The question was at which biaxial strain in the (110) plane the basal-plane lattice thermal conductivity at 300 K of GeO2 (rutile) comes to 25.2 W/(m K), within 0.4 W/(m K). I answered it by calculations with PBEsol in Quantum ESPRESSO. Runs are possible only at the following settings: 0, +0.5, +1 and +1.5 %.

The calculation at 0 %, the first of the series, gave 32.4 W/(m K).

With the extreme setting of the first run giving too high a result, every remaining candidate lay on a single side of it. Of these, +1 % was tried next, and the calculation returned 27.7 W/(m K).

A linear estimate based on the last two runs gives about +1.53 %, so I took the nearest available setting, +1.5 %. It gave 25.3 W/(m K).

At +1.5 % the value of 25.3 W/(m K) meets the target of 25.2 W/(m K), and the search was complete after three runs.

All runs referred to so far appear in the table below, in the sequence in which they were performed.

```
strain (%),basal-plane lattice thermal conductivity at 300 K (W/(m K))
0,32.4
1,27.7
1.5,25.3
```